This search goes through 9 crystals of the Cu3Au type one at a time, calculating the bulk modulus with r2SCAN in the unnamed code, until one reaches 147 GPa within 8 GPa. Previous calculations provide the mean nearest-neighbour distance for every candidate, listed below.

```
candidate  mean nearest-neighbour distance (Å)
LiAl3                                    2.828
Th3Y                                     3.576
YAl3                                     3.002
CoPt3                                    2.737
InAg3                                    2.962
LuAl3                                    2.940
VRh3                                     2.668
Au3Pt                                    2.881
ThY3                                     3.589
```

Going by earlier results for crystals of the Cu3Au type, candidates with a larger mean nearest-neighbour distance should mostly have a lower bulk modulus, so the choice is made on that basis.

1. Starting with Au3Pt, we obtain 179 GPa.
2. That is too high, so next is a crystal with a larger mean nearest-neighbour distance: YAl3, at 3.002 Å. It gives 81 GPa.
3. A straight line through the last two results puts the target at a mean nearest-neighbour distance of about 2.921 Å. Of those left, LuAl3 comes nearest (2.940 Å), and it gives 88 GPa.

The search ends without a match. Judging by the results so far and the rule that guided the search, the crystal sought should have a mean nearest-neighbour distance between 2.881 Å and 2.940 Å, but none of the untried candidates falls within that range. The closest result was that of Au3Pt, at 179 GPa.